### Adjusting pressure to obtain a given maximum atomic spin moment for CrCoBr4 (Cmmm)

Calculations with PBEsol, run in Quantum ESPRESSO, are used to locate the pressure at which the maximum atomic spin moment of CrCoBr4 (Cmmm) comes to 2.89 μB, with a tolerance of 0.02 μB. Calculations are available at 0, 2, 4 and 6 GPa and at no other settings.

We begin at 0 GPa, where the calculation yields 3.11 μB.

Too high a value from the first run, made at the end of the available range, leaves only one direction open. The next run therefore uses 4 GPa and gives 2.94 μB.

A linear estimate from the last two results puts the target near 5.2 GPa. The closest setting that can be used is 6 GPa, where the result is 2.86 μB.

Although the results for the neighbouring settings 4 GPa and 6 GPa enclose the target of 2.89 μB, both remain outside the tolerance. The best of them is 6 GPa, which gives 2.86 μB. By linear interpolation the target would be reached at about 5.2 GPa.

All runs described above are collected in the following table, in the order in which they were carried out.

| pressure (GPa) | max. spin moment of an atom (μB) |
|---|---|
| 0 | 3.11 |
| 4 | 2.94 |
| 6 | 2.86 |